Problem: from 9 crystals of space group Cm, find a crystal with a degree of spin polarisation near the Fermi level of 13.54 % (tolerance 2.00 %). The degree of spin polarisation near the Fermi level is computed with rev-vdW-DF2 in VASP 6.6.1 for one candidate at a time. For all candidates the mean atomic mass is known in advance:

| candidate | mean atomic mass (u) |
|---|---|
| CrFeBr4 | 71.24 |
| CrFeCl4 | 41.61 |
| MnMoAs2Cl2 | 61.94 |
| CrFeI4 | 102.57 |
| CdNiGe2O4 | 47.54 |
| Mn2P2Te3S3 | 65.08 |
| FeCuI4 | 104.50 |
| CuGeO2 | 42.04 |
| CrMoN3F3 | 30.87 |

For crystals of space group Cm, earlier results suggest that a higher mean atomic mass usually comes with a lower degree of spin polarisation near the Fermi level, so the choice follows that trend.

1. First, CrFeCl4 is calculated, with a degree of spin polarisation near the Fermi level of 51.55 %.
2. A candidate with a higher mean atomic mass should bring the value down. The next one is CrFeI4, whose mean atomic mass is 102.57 u, and it gives 13.75 %.

With a result this close to 13.54 %, this crystal is the one looked for, and the search is complete.